For 11 crystals of space group P4/mmm that contain selenium, the Fermi velocity is not yet known. The crystal that reaches 6.88 ×10⁵ m/s, within 0.20 ×10⁵ m/s, is located by calculating the candidates successively with PBE in Quantum ESPRESSO.

Each candidate is listed below with its mean atomic mass, a quantity already known:

\begin{tabular}{lr}
\hline
candidate & mean atomic mass (u) \\
\hline
GaInSe2 & 85.62 \\
TeSe & 103.29 \\
Na2SeO & 35.24 \\
MnCrSe2 & 66.22 \\
In2TeSe & 109.05 \\
ZnSnTeSe & 97.67 \\
LiInSe2 & 69.93 \\
SiH2Se & 27.27 \\
CdSnSeS & 85.54 \\
CaCuSe2 & 65.39 \\
ScAgSe2 & 77.69 \\
\hline
\end{tabular}

For crystals of space group P4/mmm that contain selenium, previous results indicate that the Fermi velocity is mostly higher where the mean atomic mass is higher. The choice of the next candidate is based on this trend.

In2TeSe is calculated first and gives 8.33 ×10⁵ m/s. Since the value is too high, ZnSnTeSe is calculated next, its mean atomic mass (97.67 u) being lower. The result is 6.95 ×10⁵ m/s. This crystal therefore meets the requirement, and the search ends.